For W2MoSi6 (C2/m), the biaxial strain in the (001) plane is sought at which the strain normal to the plane equals −0.333 % to within 0.040 %. Each run uses PBEsol in GPAW. Calculations are available only at -1, -0.5, +0.5 and +1 %.

A first calculation at −1 % gives 0.367 %.
It is known that a crystal that is stretched in a plane usually gets thinner across it. With the value so far too high, the search moves to +0.5 %, which yields −0.175 %.
A straight line through the last two runs reaches the target at about +0.94 %. The nearest available setting is +1 %, which gives −0.345 %.
The result lies within the tolerance, so the search stops here.